At which strain along [001] under uniaxial stress does the electronic permittivity of In2TeS (Pmn2_1) come to 9.50, within 0.04? r2SCAN calculations in the unnamed plane-wave code were used to find out. The available runs covered -1, 0, +1 and +2 %, and nothing in between or beyond.

The search started at 0 %, which gave 9.78. Too high. A further run at +1 % was made to establish the direction and returned 10.02.

By linear estimate from the two latest runs, the target lay near -1.2 %. The next run used -1 % and gave 9.52. This was within the tolerance, and the search ended after three runs.